### Finding the pressure that gives TiN (rock salt) a chosen density

In this part I wanted to find out at which pressure the density of TiN (rock salt) reaches 5.44 g/cm³, within 0.01 g/cm³. To answer this I ran calculations with PBE in GPAW 26.7.0. The settings available to me were 0, 2.5, 5, 7.5 and 10 GPa, and no others.

I began with a run at 0 GPa, which gave 5.34 g/cm³. Because pressure raises the density, and my value was too low, I tried 5 GPa next and obtained 5.44 g/cm³. Since this lies within the tolerance, I took it as the final result and stopped.